Our target is a mean nearest-neighbour distance of 2.8318 Å for GaSbTeSe2 (single layer), within 0.0040 Å, and the setting to vary is the share of Ga replaced by In. Each run is a PBEsol calculation in GPAW 26.7.0. The calculations can only be run at a fixed set of settings, however: 0, 33.3, 66.7 and 100 %.

Starting at 66.7 %, we obtain 2.7744 Å.

That is too low, and a single run does not show which way to go, so a second is made at 0 %. It gives 2.7474 Å.

That was the wrong direction, so the next run is on the other side, at 100 %, and gives 2.8291 Å.

That lies within the tolerance, and no further runs are needed.

The full sequence of calculations, as described above, is set out in the table below.

| share replaced (%) | mean nearest-neighbour distance (Å) |
|---|---|
| 66.7 | 2.7744 |
| 0 | 2.7474 |
| 100 | 2.8291 |